For CaS (rock salt), the share of S replaced by Te is to be found at which the shear modulus comes to 25.43 GPa ± 0.80 GPa. Each setting is calculated with PBEsol in VASP. We can perform runs at 0, 25, 50, 75 and 100 %, but at no other settings.

A first calculation at 25 % returns 35.60 GPa.

Since the result is too high and the direction of change is not yet known, a second setting, 0 %, is tested. It gives 41.85 GPa.

Assuming a straight-line dependence through the last two runs, the target would be met at about 66 %. At 75 %, the nearest available setting, the result is 27.78 GPa.

The last step was not yet far enough. The next setting, 100 %, lies beyond it and gives 25.36 GPa.

That is within the tolerance, and no further run is needed.

Between the runs, an interpolation places the exact value of 25.43 GPa near 99.3 %.